Objective: one of 13 crystals that contain yttrium with an elastic constant C12 of 189.68 GPa, to within 4.00 GPa. Method: PBEsol in VASP, one candidate per run.

Previously calculated volumes per atom for all candidates are as follows.

| candidate | structure | volume per atom (Å³) |
|---|---|---|
| Y3Zn2Au | P4/mmm | 21.915 |
| YCuO3 | cubic perovskite | 10.422 |
| YAlO3 | R32 | 11.312 |
| Y2ZnS4 | spinel | 22.908 |
| YBi2ClO4 | P4/mmm | 16.317 |
| LaYAl2O6 | P-3m1 | 12.495 |
| YScN2 | P4/nmm | 12.846 |
| NaYS2 | R-3m | 22.061 |
| YTaSiGeO8 | I-4m2 | 11.439 |
| YInAu2 | Heusler | 20.371 |
| YZnAgP2 | P3m1 | 18.663 |
| YTaSi2O8 | I-4 | 9.887 |
| YAgS2 | R-3m | 20.318 |

Candidates are ordered using a trend found earlier for crystals that contain yttrium, in which a larger volume per atom mostly goes with a lower elastic constant C12.

The first candidate, YZnAgP2, gives an elastic constant C12 of 58.81 GPa.

The result is too low. Next is a crystal with a smaller volume per atom: YTaSi2O8, with 9.887 Å³. It gives 188.65 GPa.

The target of 189.68 GPa is met by YTaSi2O8, with 188.65 GPa, after two runs in total.